Aim: find the biaxial strain in the (110) plane at which KMgP (P4/nmm) has a band gap of 3.07 eV (tolerance 0.02 eV). Method: G0W0@PBE, run in VASP. The crystal structures used here come from relaxations done with PBEsol. The available settings are -4.5, -3, -1.5 and 0 %. No runs are possible between or beyond them.

At −3 % the result is 2.97 eV. Since the value is too low and one run cannot show the trend, a run at 0 % follows. It gives 2.73 eV. A straight line through the last two runs reaches the target at about −4.2 %. Nearest available setting is −4.5 %, which gives 3.07 eV. The run at −4.5 %, with 3.07 eV, is close enough to 3.07 eV. Total: three runs.